The question here is which biaxial strain in the (001) plane brings the maximum zone-centre phonon frequency without LO shift of GaIn3Sb3P (Pmm2) to 267.1 cm⁻¹, with a tolerance of 0.5 cm⁻¹. The runs were done with PBEsol in the unnamed plane-wave code. The set of possible settings is limited to 0, +0.75, +1.5 and +2.25 %.

Starting at 0 %, we get 277.7 cm⁻¹. Starting from an extreme setting gave a value that is too high. That leaves settings on one side only, and the next run, with +1.5 %, gives 269.2 cm⁻¹. The last step went the right way but not far enough, so we go further, to +2.25 %. It gives 267.2 cm⁻¹. This meets the target of 267.1 cm⁻¹ within the tolerance, so no further runs are needed. In total the search took three runs.